This section follows a search for the pressure that gives GaAl3N4 (P-4m2) a lattice parameter a of 3.0628 Å, within 0.0040 Å, the lattice parameter a being calculated with PBEsol+D3 in GPAW 26.7.0. Runs are possible at no settings other than 0, 5, 10, 15 and 20 GPa, so the question can be answered only to within the spacing of this set.

Starting at 0 GPa, one obtains 3.1236 Å. It is known that pressure usually shortens the lattice parameters. With the current value too high, this fixes the side on which the search must continue, and the run with 5 GPa returned 3.1003 Å.

Drawing a straight line through the last two points, one expects the target near 13.0 GPa. The run at 15 GPa, the nearest setting to this, yields 3.0600 Å. The value is within the tolerance, so the search stops at this point.